Which of the crystals that contain carbon has the wanted mean nearest-neighbour distance

To find which of 11 crystals that contain carbon had a mean nearest-neighbour distance of 1.34 Å (tolerance 0.03 Å), I calculated the mean nearest-neighbour distance candidate by candidate using the unnamed plane-wave code with r2SCAN+D4. I already had the mean atomic mass for all candidates:

| candidate | structure | mean atomic mass (u) |
|---|---|---|
| H6C14SN2OF2 | P-1 | 11 |
| As2H2C9S2Cl2 | P-1 | 23 |
| H2C4SN | P2_1/c | 12 |
| HgH4C3Br2N | P-1 | 38 |
| H3C4S2NO | P-1 | 13 |
| H4C9N2O | C2/m | 10 |
| H8C13O | P2/c | 8 |
| In4CN2O | I-42m | 64 |
| H3C4O | P2_1/c | 8 |
| H9C14NO | P2_1/c | 8 |
| SiC | wurtzite | 20 |

In earlier results for crystals that contain carbon, the mean nearest-neighbour distance was mostly larger when the mean atomic mass was higher, which I used to pick the next candidate.

My first pick was H4C9N2O, with a result of 1.20 Å. The result was below the target, so the next candidate needed a higher mean atomic mass. I chose SiC (20 u), which gave 1.88 Å. The last two points, on a straight line, pointed to a mean atomic mass of about 12 u. Among the remaining crystals, H2C4SN with 12 u was closest. It gave 1.26 Å. A straight line through the last two results put the target at a mean atomic mass of about 13 u. Of the crystals left, H3C4S2NO came nearest (13 u), and it gave 1.29 Å. After four runs, I stopped the search with nothing found. The target was 1.34 Å. The results and the search rule put the wanted mean atomic mass between 13 u and 20 u, and no candidate left untried had a mean atomic mass there. The nearest we got was H3C4S2NO, with 1.29 Å.